For WS2 (P6_3/mmc), we look for the biaxial strain in the (0001) plane giving a mean nearest-neighbour distance of 2.4175 Å, accepting results within 0.0010 Å. The calculations use GFN1-xTB in tblite. No intermediate settings are available, as runs are limited to 0, +1.2, +2.4 and +3.6 %.

The search begins with a run at +3.6 %. The result is 2.4431 Å. Because stretching a crystal usually moves its atoms apart and the current value is too high, the workflow selects +1.2 % as the next setting. It returns 2.4251 Å.

Drawing a straight line through the two most recent points suggests about +0.2 %. The closest setting that can be used is 0 %, yielding 2.4171 Å. As this falls within the tolerance, the search is complete after three runs.

All runs from this workflow are summarised in the following table, in order of execution.

| strain (%) | mean nearest-neighbour distance (Å) |
|---|---|
| 3.6 | 2.4431 |
| 1.2 | 2.4251 |
| 0 | 2.4171 |